# Screening of crystals of space group Pm for a chosen Debye temperature

This search covers 14 crystals of space group Pm. It looks for a Debye temperature of 656.73 K, within 20.00 K. Each run is a MACE-MPA-0+D3(BJ) calculation in MACE 0.3.16 for a single candidate. Earlier calculations give the volume per atom for every candidate. The table lists them.

```
candidate      volume per atom (Å³)
Mg2ZnCd5O8                    14.72
Ta3SbO10                      14.08
Li6AsPO8                      10.15
Al3SbAs2                      24.46
Cs3RbAs4O8                    22.02
Ba2C2S2IN2Cl                  25.96
Al2Ga5InSb2P6                 22.61
Hf3Si3N8                      13.14
Ga4Sb2AsP                     24.92
In3SbAs2                      30.63
Ga4Te2SeS                     26.13
Al3Ga5In2N10                   9.73
Ga3SbAs2                      24.67
AlGa2InSbP3                   23.36
```

Among crystals of space group Pm, a larger volume per atom mostly goes with a lower Debye temperature. Earlier results show this. The search uses it as a guide. Ta3SbO10 is calculated first. It gives 464.10 K. The last result is too low. A crystal with a smaller volume per atom is next. This is Al3Ga5In2N10, with a volume per atom of 9.73 Å³. It gives 658.87 K. This is the crystal looked for. The search concludes.